## Finding the strain along [100] under uniaxial stress that gives Si5GeSn2 (Cm) a prescribed mean nearest-neighbour distance

The mean nearest-neighbour distance of Si5GeSn2 (Cm) is to be brought to 2.422 Å, with a tolerance of 0.001 Å, by varying the strain along [100] under uniaxial stress. All values are obtained from PBEsol calculations in VASP. The settings at which a calculation may be performed are restricted to -2, -1, 0, +1 and +2 %.

A first run is made at 0 %, and a value of 2.431 Å is obtained. It is known that stretching a crystal usually moves its atoms apart. With the current value too high, the setting is therefore moved to −1 %, and 2.427 Å is obtained.

A straight-line estimate from the last two runs gives approximately −2.2 %. The nearest possible setting, −2 %, is taken, and a value of 2.422 Å results. This value is accepted, as it lies within the tolerance of the target.